# Matching a target volume per atom within crystals that contain arsenic

Using rVV10 in Quantum ESPRESSO, we compute the volume per atom of 12 crystals that contain arsenic one by one until a candidate reaches 23.519 Å³ within 0.500 Å³. We list the known mean atomic mass of the candidates below.

```
candidate           structure  mean atomic mass (u)
BAs                  P6_3/mmc                  42.9
AlBAs2                  P-3m1                  46.9
B3As                       Cm                  26.8
AsP3                       Cm                  42.0
AlAsO4                    I-4                  27.7
PbAs2Te2O2               R-3m                  92.0
AlAs              zinc blende                  51.0
SnAs2H22C16Br6F2          P-1                  20.4
SiPbAs2                   R3m                  96.3
Ge2BiAsSe5               P3m1                  91.6
B2AsN                   P-4m2                  27.6
GaAs                 wurtzite                  72.3
```

The choice follows a trend from earlier results: among crystals that contain arsenic, a higher mean atomic mass mostly comes with a larger volume per atom. We start with BAs and obtain a volume per atom of 18.977 Å³. A higher mean atomic mass should raise the result, so we calculate AlAs, with 51.0 u, and find 23.907 Å³. This crystal is therefore the one we look for, and the search ends.